Candidates from a set of 14 crystals of two elements are calculated in turn, with PBEsol+DMFT in w2dynamics 1.1.5 on the bands of Quantum ESPRESSO 7.5, until one has a maximum lasting d-shell moment within 0.100 μB of 3.724 μB. Relaxation of the structures was done separately, with r2SCAN, before the present calculations. DMFT describes the paramagnet at 600 K.

Values of the maximum instantaneous d-shell moment from earlier calculations are given below for all candidates.

| candidate | max. instantaneous moment of a d shell (μB) |
|---|---|
| Mo3Si (Pm-3n) | 1.74 |
| VS2 (rutile) | 1.85 |
| MoB2 (P6/mmm) | 1.75 |
| TiGe (NiAs type) | 1.56 |
| NbAu2 (P6/mmm) | 1.77 |
| FePt3 (Cu3Au type) | 3.06 |
| Mn3Si (Pm-3n) | 2.24 |
| TiCu2 (Cmcm) | 1.69 |
| Ni4Ir5 (I4/mmm) | 1.06 |
| Fe7Ni (Fm-3m) | 2.39 |
| Mn3Pb (P4mm) | 3.79 |
| Co2B (Fddd) | 1.50 |
| CoNi3 (I4/mmm) | 1.78 |
| NiPt (P4/mmm) | 1.07 |

Earlier results for crystals of two elements show that those with a larger maximum instantaneous d-shell moment mostly have a larger maximum lasting d-shell moment. This guides the choice.

1. Starting with Mn3Si, the result is 1.081 μB.
2. To raise the value, a candidate with a larger maximum instantaneous d-shell moment is taken: Mn3Pb, at 3.79 μB. The result is 3.677 μB.

The result matches the target of 3.724 μB within the tolerance. This crystal is the one looked for.